**Locating a crystal with a set minimum direct gap among crystals that contain silicon**

Of 9 crystals that contain silicon, which reaches a minimum direct gap of 3.17 eV, within 0.10 eV? Calculations with RPBE in SIESTA 5.4.2 answer this, one candidate at a time. The structures used here were relaxed with PBEsol in advance. Known mean atomic mass of the candidates:

```
candidate	structure	mean atomic mass (u)
TiSiO4	C2	23.3
SiC	P3m1	20.0
Si2GeSn3N8	Pm	42.6
Si3Sn	R3m	50.7
ZrSiC2	P3m1	35.8
TiSiC2	P3m1	25.0
HfSi3O8	P3	32.6
HfSiC2	P3m1	57.6
Zr3Si2GeN8	Pm	36.8
```

The choice is guided by earlier results for crystals that contain silicon: a higher mean atomic mass usually comes with a smaller minimum direct gap. First candidate: TiSiC2. Its minimum direct gap comes out as 1.11 eV. The value falls short of the target, so the next candidate has a lower mean atomic mass. SiC, at 20.0 u, gives 3.16 eV. SiC gives 3.16 eV, which meets the target. The search took two runs.